# Search over biaxial strain in the (111) plane for the strain normal to the plane of Ba2YNbO6 (Fm-3m)

The question was at which biaxial strain in the (111) plane the strain normal to the plane of Ba2YNbO6 (Fm-3m) reached -1.5 %, within 0.2 %. It was answered with PET-OMAD-S calculations in UPET 0.3.1. Runs were available for -2, -1, +1 and +2 %, and only for these.

The first run, at +1 %, gave -0.9 %. It is known that a crystal that is stretched in a plane usually gets thinner across it. With the value too high, +2 % was chosen next and gave -1.6 %. With this the target of -1.5 % was met within the tolerance, and the search stopped.